The task is to find the pressure at which HgS (zinc blende) has a volume per atom of 24.448 Å³, within 0.050 Å³. The runs use Stillinger-Weber in LAMMPS 22 Jul 2025. The calculations can be done at 0, 1, 2 and 3 GPa and at no other setting.

A first calculation at 0 GPa yields 25.129 Å³. Because pressure lowers the volume per atom and the current value is too high, the next setting to try is 1 GPa. This yields 24.773 Å³.

From the last two runs, a straight line puts the target at about 1.9 GPa. At 2 GPa the value is 24.437 Å³. That meets the tolerance, and the search stops after three runs.

Below is every run from the text above, in the order of calculation.

```
pressure (GPa)  volume per atom (Å³)
0                             25.129
1                             24.773
2                             24.437
```